Our question is which of 8 crystals of space group P2_1/m has a minimum direct gap of 0.490 eV, allowing a tolerance of 0.080 eV. We calculate the minimum direct gap with LDA in Quantum ESPRESSO, one candidate after another. It is important to know that the atomic positions and cell shapes came from an earlier relaxation with rev-vdW-DF2. The table below gives the mean atomic mass of each candidate, a value we already know before the search begins.

```
candidate  mean atomic mass (u)
MoO3                         36
Pb3TeO6                      85
PdSeO3                       47
HfPtSe4                     115
Pb3SeO6                      80
GeSnS2                       64
GeSnSe2                      87
Pb3SO6                       75
```

To choose among the candidates, we rely on earlier results for crystals of space group P2_1/m. In those, a higher mean atomic mass has mostly been accompanied by a smaller minimum direct gap.

To get started, we calculate Pb3SeO6 and obtain 2.204 eV. To bring the value down toward the target, we pick a crystal with a higher mean atomic mass, namely HfPtSe4 with 115 u. It yields 0.451 eV. This crystal therefore meets the target of 0.490 eV within the tolerance, and the search stops after two runs.